For TaSbO5 (Pm), the band gap depends on biaxial strain in the (001) plane. The aim is a value of 2.499 eV, within 0.020 eV. The calculations are done with r2SCAN in VASP 6.6.1. The geometries were not relaxed in this step. They had been relaxed with PBEsol before. The settings at which a calculation may be performed are restricted to -4.5, -3, -1.5 and 0 %.

The search begins at 0 %. There the value is 1.848 eV.

The first value was too low. It came from a setting at the end of the range. Every other setting lies on the same side. We try -1.5 % and get 2.178 eV.

A linear estimate from the last two runs points to about -3.0 %. The run at -3 % is the nearest possible. Its value is 2.425 eV.

The last step went the right way but not far enough. So the next run is further on, at -4.5 %. It gives 2.486 eV.

The value is close enough to the target. No further runs are needed.

The table below lists every run. The runs appear in the order in which they were made.

```
strain (%)	band gap (eV)
0	1.848
-1.5	2.178
-3	2.425
-4.5	2.486
```